We look for a crystal with a band gap of 1.63 eV, give or take 0.07 eV, among 9 crystals of space group Cm that contain oxygen. Each candidate is calculated in turn with LDA in Quantum ESPRESSO. Structural relaxation was done beforehand with r2SCAN. Below are the candidates together with their known mean atomic mass.

| candidate | mean atomic mass (u) |
|---|---|
| HfTi3O8 | 37.51 |
| ZrHfNb2O8 | 48.63 |
| ZrSi4Ge2SnO16 | 30.15 |
| Sc3InO6 | 34.57 |
| Ga3InO6 | 42.00 |
| Zr2Si2SO7 | 31.89 |
| ZrSi2Ge4SnO16 | 33.86 |
| ScAl2InO6 | 30.97 |
| Si2Sn2SO7 | 36.47 |

In crystals of space group Cm that contain oxygen, as earlier results show, the band gap mostly decreases as the mean atomic mass becomes higher. This served as our guide in the search.

We start with ZrSi2Ge4SnO16, which gives 2.09 eV. Since the value is too high, the next choice is HfTi3O8, with a higher mean atomic mass of 37.51 u. Its result is 2.21 eV. The result for HfTi3O8 moved away from the target, against the rule of thumb, so the mean atomic mass is not all that counts. We continue the search. To bring the value down, we take Ga3InO6, which has a higher mean atomic mass (42.00 u). This gives 1.62 eV. That matches the target of 1.63 eV, and the search stops after three runs.